To find which of 13 crystals that contain aluminium reaches a formation energy of -1.4578 eV/atom within 0.0700 eV/atom, the formation energy is calculated for one candidate after another with LDA in SIESTA 5.4.2. Candidates and their volume per atom, from prior calculations:

| candidate | structure | volume per atom (Å³) |
|---|---|---|
| ScAlGaN3 | P3m1 | 9.5 |
| AlInAs2 | P-4m2 | 25.1 |
| Al4Sb2AsP | P3m1 | 24.9 |
| Al3AsP2 | Imm2 | 20.9 |
| AlBAs2 | P-3m1 | 17.6 |
| TiAlIr2 | P4/mmm | 13.9 |
| Al2Pt | I4/mcm | 15.8 |
| Al3SbN2 | P3m1 | 14.9 |
| Al2InN3 | C2/m | 9.7 |
| MgAlGaO4 | Imma | 9.8 |
| Al2CO | I-42d | 11.0 |
| YScAl2N4 | P1 | 10.5 |
| AlAg | R-3m | 15.8 |

In earlier results for crystals that contain aluminium, the formation energy is mostly higher when the volume per atom is larger. This is used to choose the next candidate.

1. First calculated: ScAlGaN3, at -1.5851 eV/atom.
2. Since the value is below the target, a candidate with a larger volume per atom follows: YScAl2N4, at 10.5 Å³. Result: -1.9343 eV/atom.
3. With YScAl2N4, the result went the wrong way, so the volume per atom is not all that counts. The search goes on from here. To bring the value up, Al3SbN2 is taken next, with a larger volume per atom of 14.9 Å³. It gives -1.0618 eV/atom.
4. From the last two points, a linear estimate points to a volume per atom of roughly 12.9 Å³. TiAlIr2, with 13.9 Å³, is the nearest candidate left. Its result is -0.9569 eV/atom.
5. The result for TiAlIr2 moved away from the target, against the rule of thumb. Volume per atom alone does not decide the outcome. The search continues. To bring the value down, Al2CO is taken next, with a smaller volume per atom of 11.0 Å³. It gives -1.4110 eV/atom.

The target value -1.4578 eV/atom is met by this crystal, and the search stops.